**Which of the point defects in crystals that contain cadmium reaches the wanted defect formation energy**

Among 12 point defects in crystals that contain cadmium, one with a defect formation energy of 0.79 eV (tolerance 0.10 eV) is wanted. Candidates are calculated singly with PET-OMAD-S in UPET. Earlier calculations give the following values of maximum shift of a host atom for the candidates.

```
candidate    crystal structure                                                                        defect  max. shift of a host atom (Å)
CdPb2SeS2                 P3m1                             Se-on-Pb antisite (next to 6 S), cell of 24 atoms                           0.45
Mg3Cd                 P6_3/mmc                                                  Cd vacancy, cell of 23 atoms                           0.04
Zn5Cd                    P-6m2                                    Zn vacancy (site 2 of 3), cell of 23 atoms                           0.16
ZnCdHgTe3                 Imm2                                           Zn-on-Cd antisite, cell of 30 atoms                           0.16
MgZnCd2TeS3                 Pm                                           Cd-on-Zn antisite, cell of 32 atoms                           0.18
Cd2Rh                   P4/mmm  Cd-on-Rh antisite, −0.8% biaxial strain in the (001) plane, cell of 24 atoms                           0.07
MgCdSn2O6                   R3                                           Cd-on-Mg antisite, cell of 40 atoms                           0.17
Cd2SeS                    P3m1                                                  Se vacancy, cell of 35 atoms                           0.65
ZnCd3Te4                 P-43m                                                  Te vacancy, cell of 31 atoms                           0.79
MgCdHgTe3                 Imm2                          Te vacancy (next to 2 Cd and 2 Mg), cell of 29 atoms                           0.91
CdPt5As                 P4/mmm                                             Pt interstitial, cell of 29 atoms                           0.12
CdSe                 rock salt                                              H interstitial, cell of 33 atoms                           0.24
```

The choice of candidate follows a trend seen in earlier results for point defects in crystals that contain cadmium: a larger maximum shift of a host atom mostly comes with a higher defect formation energy. First, the Se-on-Pb antisite in CdPb2SeS2 is calculated, giving a defect formation energy of 1.79 eV. Too high. The next candidate, the Cd-on-Zn antisite in MgZnCd2TeS3, has a smaller maximum shift of a host atom of 0.18 Å and gives 0.39 eV. A linear estimate from the last two results points to a maximum shift of a host atom near 0.26 Å. The closest remaining candidate is the H interstitial in CdSe, at 0.24 Å, with a result of 0.80 eV. The search therefore ends here, with this crystal as the one sought.